**Selection of a crystal by substitution energy from point defects in crystals that contain copper**

Which of 12 point defects in crystals that contain copper has a substitution energy of 2.144 eV within 0.200 eV is determined by r2SCAN calculations in the unnamed code, one candidate at a time. The change in volume per atom of each candidate is known from earlier calculations:

| candidate | crystal structure | defect | change in volume (%) |
|---|---|---|---|
| BaScCuSe3 | Cmcm | I-doped, cell of 36 atoms | 2.10 |
| Cu2GeS3 | Imm2 | Sb-doped, cell of 30 atoms | 2.85 |
| Zn2GaCuS4 | I-42m | Ag-doped, cell of 32 atoms | 1.15 |
| LuCu5 | F-43m | Pt-doped, cell of 24 atoms | 1.65 |
| CuMoO4 | P-1 | F-doped, cell of 24 atoms | -1.10 |
| Cd3Cu2Sn3O8 | C2 | Al-doped, cell of 32 atoms | 0.58 |
| Al3CuP2Se2 | P-4m2 | S-doped, cell of 32 atoms | -0.44 |
| Cu3AsSe4 | I-42m | S-doped, cell of 32 atoms | -0.99 |
| Al3Cu2 | P-3m1 | Ni-doped, cell of 30 atoms | -0.57 |
| CdCu2SnS4 | I-42m | P-doped, cell of 32 atoms | 0.11 |
| Ga3InCu4O8 | P2/m | Al-doped, cell of 32 atoms | -1.02 |
| Ti2Cu | I4/mmm | Ni-doped, cell of 27 atoms | -0.58 |

In point defects in crystals that contain copper, earlier results link a larger change in volume per atom mostly to a higher substitution energy. This trend guides which candidate comes next.

The first candidate is I-doped BaScCuSe3, with a substitution energy of 1.749 eV.

The result is too low. Next is Sb-doped Cu2GeS3, whose change in volume per atom is larger (2.85 %), giving 2.071 eV.

The result meets the target of 2.144 eV within tolerance, and the search ends with this crystal after two runs.